**Tuning the volume per atom of HfS2 (R-3m) through the share of Hf replaced by Zr**

For HfS2 (R-3m), the share of Hf replaced by Zr is to be found at which the volume per atom comes to 23.324 Å³, with a tolerance of 0.030 Å³. The runs are done with HSE06+D3 in VASP. The runs are restricted to 0, 25, 50, 75 and 100 %.

A starting run at 100 % yields 23.747 Å³. Too high a value was returned by the first run, made at an extreme setting. This left settings on a single side, of which 50 % was taken next. It gave 23.480 Å³. The last two runs are joined by a straight line, which meets the target at about 21 %. The nearest setting, 25 %, gives 23.345 Å³. Since the tolerance is satisfied, the search stops at this point, after three runs.

A complete list of the runs described above is given in the following table, in order of execution.

| share replaced (%) | volume per atom (Å³) |
|---|---|
| 100 | 23.747 |
| 50 | 23.480 |
| 25 | 23.345 |